We want to know at which strain along [010] under uniaxial stress the volume per atom of Ta3NbC4 (C2/m) comes to 10.97 Å³, allowing a deviation of 0.01 Å³. Calculations with PBEsol in GPAW give the answer. You may choose only among -0.8, 0, +0.8 and +1.6 %, since no other settings can be run.

A first calculation at +0.8 % yields 11.01 Å³. To correct a value that is too high, we use the fact that stretching a crystal usually gives it more volume. This leads to -0.8 %, and the run gives 10.92 Å³.

From the last two runs, a linear estimate gives about +0.09 %. The run at 0 %, the nearest setting available, yields 10.97 Å³. This meets the tolerance, and the search finishes.